The question is at which pressure the volume per atom of ScP (rock salt) comes to 18.751 Å³, within 0.100 Å³. It is settled by PBE calculations run in VASP. The settings open to us are limited to 0, 4, 8, 12 and 16 GPa.

Starting at 8 GPa: 17.474 Å³. Pressure lowers the volume per atom. With the current value too low, that points to 0 GPa, which gives 18.772 Å³. Close enough to 18.751 Å³, and the search stops here.